The aim here is to find the pressure at which the band gap of LaScAl2O6 (P4/mmm) comes to 2.02 eV, within 0.01 eV. Each step is a PBE calculation run in GPAW 26.7.0. Since calculations could be done at 0, 5, 10 and 15 GPa only, the question must be answered among these values.

The first run, at 0 GPa, gives 1.95 eV. 10 GPa comes next, because the first run sat at an extreme of the range and fell short. It gives 2.02 eV. This lies within the tolerance, so 2.02 eV counts as reached after two runs in total.